**Finding a Young's modulus match among crystals that contain gallium**

Which of 10 crystals that contain gallium has a Young's modulus of 36 GPa, within 7 GPa? Candidates are calculated one by one with MACE-MPA-0+D3(BJ) in MACE. Formation energy of the candidates, from earlier calculations:

\begin{tabular}{lrr}
\hline
candidate & structure & formation energy (eV/atom) \\
\hline
GaIn3Te2SeS & Cm & -0.4047 \\
Al4Ga2As3P3 & Pm & -0.4481 \\
GaInTeSe & P-6m2 & -0.3839 \\
GaIn3S4 & P3m1 & -0.6252 \\
GaInCdO4 & Imma & -1.7450 \\
Ga3In5S8 & P3m1 & -0.6285 \\
Al4GaInN6 & P3m1 & -1.0965 \\
Ga5InAs3P3 & Pm & -0.3258 \\
MgScGaO4 & R3m & -2.9100 \\
Al2GaInO6 & P-3m1 & -2.5487 \\
\hline
\end{tabular}

Among crystals that contain gallium, earlier results link a higher formation energy to a lower Young's modulus in most cases. The search uses this to pick the next candidate.

1. Starting point GaIn3S4, result 53 GPa.
2. This is too high, so a crystal with a higher formation energy comes next: GaIn3Te2SeS, whose formation energy is -0.4047 eV/atom. It gives 35 GPa.

This crystal is the one the search was looking for.